Screening of crystals that contain mercury for a target minimum optical phonon frequency

From a set of 14 crystals that contain mercury, a crystal with a minimum optical phonon frequency of 42.84 cm⁻¹, within 2.00 cm⁻¹, is to be found by successive LDA calculations with VASP 6.6.1. The following table gives the mean atomic mass of each candidate, which is known in advance.

| candidate | mean atomic mass (u) |
|---|---|
| Ba2CuHgO4 (P4/mmm) | 75.35 |
| CdHgSb (half-Heusler) | 144.92 |
| MgCd2HgSe4 (I-42m) | 95.70 |
| Hg6TeSe3S2 (P3m1) | 136.01 |
| Ag2HgSiTe4 (I-42m) | 119.35 |
| MgCd2HgTe4 (Pm) | 120.01 |
| Mg2CdHg2Te5 (I-4m2) | 120.02 |
| Hg3SiTe (Pmmm) | 151.49 |
| ZnHgSe2 (P-4m2) | 105.98 |
| MgHgS2 (R3m) | 72.25 |
| HgS (wurtzite) | 116.33 |
| Hg4Te3Se (P-43m) | 158.02 |
| ZnCdHgS3 (Imm2) | 79.09 |
| MgHgSe2 (P-4m2) | 95.71 |

In previous results for crystals that contain mercury, the mean atomic mass and the minimum optical phonon frequency tend to move in opposite directions, so a higher mean atomic mass is taken to indicate a lower minimum optical phonon frequency when candidates are selected.

A value of 22.03 cm⁻¹ is obtained for MgCd2HgTe4, the first candidate. As the result is too low, MgCd2HgSe4 is calculated next, its mean atomic mass of 95.70 u being lower. It yields 34.40 cm⁻¹. From a straight line through the two most recent results, a mean atomic mass of about 79.11 u is expected to meet the target. ZnCdHgS3 (79.09 u) comes closest among those left and gives 32.25 cm⁻¹. Against the rule of thumb, ZnCdHgS3 gives a value further from the target. The mean atomic mass is therefore not the only relevant factor, and further candidates are examined. As the result is too low, MgHgS2 is calculated next, its mean atomic mass of 72.25 u being lower. It yields 43.04 cm⁻¹. With this value, the target of 42.84 cm⁻¹ is reached, and this crystal was taken as the answer after four runs.